Search over biaxial strain in the (0001) plane for a target mean nearest-neighbour distance of NbSiC2 (P3m1)

To find the biaxial strain in the (0001) plane giving NbSiC2 (P3m1) a mean nearest-neighbour distance of 1.964 Å (tolerance 0.001 Å), a series of PBE calculations was run in VASP. Permitted settings for the runs: -2.4, -1.6, -0.8 and 0 %.

At 0 %, the calculated value is 1.974 Å. So far the value is too high. It is known that stretching a crystal usually moves its atoms apart. The next setting is therefore −1.6 %, which gives 1.962 Å.

Since the results at −1.6 % and 0 % bracket the target, −0.8 % is tried next and yields 1.968 Å. Settings −1.6 % and −0.8 % are adjacent among those available, and the target of 1.964 Å lies between their results. Neither result is within the tolerance. The closest is that of −1.6 %, at 1.962 Å. Linear interpolation between the two results reaches 1.964 Å at about −1.33 %.